**Density of states near the Fermi level as a criterion for choosing among crystals that contain tungsten**

Among 11 crystals that contain tungsten, one is sought whose density of states near the Fermi level equals 0.469 states/eV per atom to within 0.020 states/eV per atom. Candidates are calculated in turn with PBEsol, using CP2K 2026.2. As a guide, the table below gives the mean atomic mass, which is known for every candidate:

```
candidate	structure	mean atomic mass (u)
CoWSi	P3_112	90.3
ZrW2N3	I4/mmm	83.5
TaWMo3N5	P3m1	72.3
TiTa2W2C5	I4/mmm	83.8
VWC	I-4m2	82.3
TiAl3Ni3W	R3m	61.1
TaWSiC	R3m	101.2
WMoSiB	P3m1	79.7
Ga5PtW2	P4/mmm	113.9
V2WCN2	Pm	54.3
WSi4C5	R3m	35.6
```

Within crystals that contain tungsten, earlier calculations show that a higher density of states near the Fermi level mostly accompanies a higher mean atomic mass. Candidates are chosen with this in mind.

1. The search begins with VWC. Its density of states near the Fermi level is calculated to be 0.658 states/eV per atom.
2. The value lies above the target. The search therefore turns to TiAl3Ni3W, whose mean atomic mass of 61.1 u is lower, and obtains 0.462 states/eV per atom.

This crystal is the one sought, and the search concludes after two runs.